One candidate at a time, the density of states near the Fermi level of 9 crystals that contain ruthenium is calculated with PBEsol in GPAW until one comes to 0.508 states/eV per atom, within 0.030 states/eV per atom. The crystal structures had been relaxed beforehand with PBE. Known values of mean atomic mass for the candidates:

```
candidate,structure,mean atomic mass (u)
MnGaPtRu,F-43m,105.20
AlRu,CsCl type,64.03
Sr2RuSnO6,Fm-3m,49.10
TiTaAlRu,P4mm,89.22
Ru4SiPb,P-6m2,106.59
ScFe2RuO6,R3,35.37
Sr2RuSnO6,I4/m,49.10
Al3CoPtRu,P4mm,72.67
IrRu3Si4,Pm,75.97
```

For crystals that contain ruthenium, previous results link a higher mean atomic mass to a higher density of states near the Fermi level in most cases, which informs the next choice.

Starting with Sr2RuSnO6 (Fm-3m) gives a density of states near the Fermi level of 0.435 states/eV per atom. Too low. The next choice is Al3CoPtRu, whose mean atomic mass is higher at 72.67 u. It yields 0.365 states/eV per atom. Al3CoPtRu does not follow the rule of thumb: its result moved away from the target. Other factors besides mean atomic mass play a part. To bring the value up, IrRu3Si4 is taken next, with a higher mean atomic mass of 75.97 u. It gives 0.510 states/eV per atom. This is the crystal sought, and the search ends.